# Biaxial strain in the (100) plane as a control on the mean nearest-neighbour distance of TiTa4WC6 (C2/m)

This section traces a search for the biaxial strain in the (100) plane at which the mean nearest-neighbour distance of TiTa4WC6 (C2/m) equals 2.1836 Å, within 0.0020 Å, based on vdW-DF-cx calculations performed in SIESTA. It should be kept in mind that the calculations were restricted to -2.4, -1.2, 0, +1.2 and +2.4 %.

A first calculation at 0 % gives a value of 2.1947 Å.
The current value is too high, and the physics offers a clear guide here: stretching a crystal usually moves its atoms apart. Following this, the search turns to -2.4 %, where the value is 2.1732 Å.
The last two runs, joined by a straight line, point to roughly -1.2 %. At -1.2 %, the closest setting available, the value is 2.1839 Å.
That result is close enough to the target, so no further runs are needed. In total the search took three runs.